To find which of 10 films that contain phosphorus has an ionisation energy of 5.36 eV within 0.04 eV, calculations with PBE in CP2K 2026.2 were carried out candidate by candidate. The geometries were taken from an earlier relaxation with r2SCAN.

Earlier calculations have provided the band gap for each candidate. These values are given below.

```
candidate,crystal structure,film,band gap (eV)
Ag3PS4(100),Pmn2_1,7.5 Å,2.0
Sr3P4(010),Fdd2,12.9 Å,0.9
Al2BAsP2(100),Imm2,9.2 Å,0.9
LuPO4(110),I4_1/amd,7.2 Å,4.5
In2AsP(11-20),R3m,6.3 Å,0.6
Al3AsPN(11-20),P3m1,3.7 Å,1.7
Al7As5P2(110),–,"14 Å, P at the surface",0.9
AlP(10-10),wurtzite,13.4 Å,1.8
GaIn4P5(11-20),R3m,4.1 Å,1.9
Ga4SbAsP2(11-20),R3m,8.1 Å,1.0
```

The selection was guided by earlier results for films that contain phosphorus, in which a larger band gap is mostly accompanied by a higher ionisation energy.

The first candidate is Sr3P4(010), whose ionisation energy was calculated as 3.25 eV. A crystal with a larger band gap was needed after this low value, and LuPO4(110), at 4.5 eV, was calculated, giving 7.43 eV. A crystal with a smaller band gap was needed after this high value, and Ag3PS4(100), at 2.0 eV, was calculated, giving 5.73 eV. The two most recent results, joined by a straight line, point to a band gap of roughly 1.5 eV. Al3AsPN(11-20), with 1.7 eV, is the nearest remaining candidate, and its calculation gave 5.66 eV. Too high a result led to the choice of a crystal with a smaller band gap, namely Ga4SbAsP2(11-20) (1.0 eV), which yielded 4.89 eV. The search was concluded without a match. On the basis of the results obtained and the rule by which the search was guided, the sought crystal would be expected to have a band gap between 1.0 eV and 1.7 eV, but none of the remaining untried candidates falls in that range. The closest value found was that of Al3AsPN(11-20), at 5.66 eV.